The task is to find, among 11 zirconium-doped crystals, one whose maximum gap near the Fermi level is 0.573 eV within 0.090 eV. Calculations use r2SCAN in the unnamed code, one crystal at a time.

The table lists the distance to the site's neighbours of every candidate, taken from earlier calculations.

| candidate | crystal structure | defect | mean distance to neighbours (Å) |
|---|---|---|---|
| TaNO | P2_1/c | Zr-doped, cell of 24 atoms | 2.18 |
| ScInN2 | R-3m | Zr-doped, +1.6% biaxial strain in the (0001) plane, cell of 28 atoms | 2.28 |
| InAlN2 | I-42d | Zr-doped, cell of 32 atoms | 2.09 |
| In5AgSe4S4 | P-42m | Zr-doped, cell of 28 atoms | 2.50 |
| Y3Sc4N7 | C2/m | Zr-doped, cell of 42 atoms | 2.27 |
| Sc3GaO6 | R-3 | Zr-doped, cell of 40 atoms | 2.12 |
| HfNb3O6 | R-3 | Zr-doped, cell of 40 atoms | 2.11 |
| Ga2O3 | C2/m | Zr-doped, cell of 30 atoms | 1.97 |
| Mg2TaN3 | C2/m | Zr-doped, cell of 36 atoms | 2.19 |
| ThSnI6 | P-31c | Zr-doped, cell of 32 atoms | 2.88 |
| YN | rock salt | Zr-doped, cell of 54 atoms | 2.32 |

The choice is guided by earlier results for zirconium-doped crystals: where the distance to the site's neighbours is larger, the maximum gap near the Fermi level is mostly smaller.

First: Zr-doped ScInN2, with a maximum gap near the Fermi level of 1.970 eV.

Too high. Next comes Zr-doped In5AgSe4S4, with a larger distance to the site's neighbours of 2.50 Å, giving 0.656 eV.

That matches the target of 0.573 eV, so this is the crystal sought. The search ends after two runs.